# Finding the volume per atom that gives BeS (zinc blende) a chosen band gap

For BeS (zinc blende), we need the volume per atom at which its band gap comes to 3.31 eV within 0.01 eV. We find it with revPBE runs in the unnamed code. Any run has to use one of 14.194, 14.261, 14.49, 15.081 and 15.377 Å³.

At 14.261 Å³, the first result is 3.19 eV. Too low so far. To find the right direction, a second run at 14.194 Å³ is made, giving 3.18 eV. Next, a linear estimate: about 15.065 Å³. The nearest available setting is 15.081 Å³, and it gives 3.32 eV. Since this falls within the tolerance, no further run is needed.